This section finds the pressure at which the density of TiO2 (P2_1/c) comes to 4.86 g/cm³, within 0.01 g/cm³, using calculations with PBEsol in the unnamed plane-wave code. Calculations are available only at 0, 3, 5, 7.5 and 10 GPa.

At 0 GPa, the first calculation gives 4.63 g/cm³. So far the value is too low. It is known that pressure raises the density, and this points to 5 GPa as the next setting. The calculation there gives 4.75 g/cm³. A linear estimate from the two latest runs gives about 9.6 GPa. Running at 10 GPa, the closest available setting, yields 4.87 g/cm³. That is close enough to the target of 4.86 g/cm³, and the search stops here.